Among 10 crystals of space group C2 that contain germanium we look for a crystal whose formation energy is -0.459 eV/atom to within 0.060 eV/atom. Each candidate is calculated separately with r2SCAN, using VASP. The following table gives the known mean atomic mass of every candidate.

```
candidate,mean atomic mass (u)
ZnGe3O7,36
Zn4Ge2SnPbAs8,83
TiNbSi3Ge,50
Cd4GeSn3As8,92
CdGe2SnO7,44
TiVSi2Ge2,50
Li4GeCO6,17
TiTa2Si3Ge3,79
ZnCu2GeSe2S2,61
Si8Ge2SnC,42
```

The choice is guided by a trend seen in earlier results for crystals of space group C2 that contain germanium: where the mean atomic mass is higher, the formation energy is mostly higher. The search begins with Cd4GeSn3As8, and the result is -0.184 eV/atom. This is too high, so a crystal with a lower mean atomic mass is taken next: Zn4Ge2SnPbAs8, with 83 u. It gives -0.204 eV/atom. The value is too high. Moving to a lower mean atomic mass, we calculate TiTa2Si3Ge3, whose mean atomic mass is 79 u, and obtain -0.360 eV/atom. Since the value exceeds the target, we turn to a crystal with a lower mean atomic mass, ZnCu2GeSe2S2 (61 u). Its result is -0.500 eV/atom. The search ends here after four runs: this crystal meets the target.